Using FLEUR and LDA, the minimum direct gap of 14 crystals that contain gallium is calculated one candidate at a time until a value of 0.57 eV within 0.04 eV is found. Structural relaxation had been carried out separately, with PBE+D3(BJ), prior to these calculations.

Each candidate is listed below with its known mean atomic mass.

```
candidate          mean atomic mass (u)
Ga2TeSe (R3m)                        87
LiGaCl4 (C2/m)                       36
GaInS2 (R3m)                         62
ScGaS3 (P3m1)                        42
GaCuCl4 (C2/m)                       46
GaSe (P6_3mc)                        74
GaInSeS (P-6m2)                      74
GaInSe2 (P-3m1)                      86
Ga3InS4 (P3m1)                       57
GaInSe2 (R3m)                        86
GaInSe2 (P6_3mc)                     86
GaSBr (Pmmn)                         61
GaInS2 (Pm)                          62
Ga3InSe2S2 (P3m1)                    68
```

The choice is guided by earlier results for crystals that contain gallium, in which a higher mean atomic mass mostly came with a smaller minimum direct gap.

The minimum direct gap of Ga2TeSe, taken first, comes out as 0.20 eV. A lower mean atomic mass is sought because the last value is too low. The candidate GaSe (74 u) is taken and gives 0.57 eV. The crystal sought is thereby found, and no further candidates are examined.